### Which biaxial strain in the (0001) plane gives ZnCdTe2 (R3m) the wanted mean nearest-neighbour distance

At which biaxial strain in the (0001) plane does ZnCdTe2 (R3m) have a mean nearest-neighbour distance of 2.7068 Å, within 0.0020 Å? The calculations below, done with PET-OMat-S in UPET 0.3.1, answer this. The available settings for runs are -3.6, -2.4, -1.2 and 0 %, and no others.

The first run, at 0 %, gives 2.7276 Å. The value so far is too high. Since stretching a crystal usually moves its atoms apart, the next run was -1.2 %, which gave 2.7169 Å. A straight line through the last two runs reaches the target at about -2.3 %. The nearest available setting is -2.4 %, which gives 2.7063 Å. That is close enough to 2.7068 Å, so no further runs are needed.

The table lists every run from the steps above, in order.

| strain (%) | mean nearest-neighbour distance (Å) |
|---|---|
| 0 | 2.7276 |
| -1.2 | 2.7169 |
| -2.4 | 2.7063 |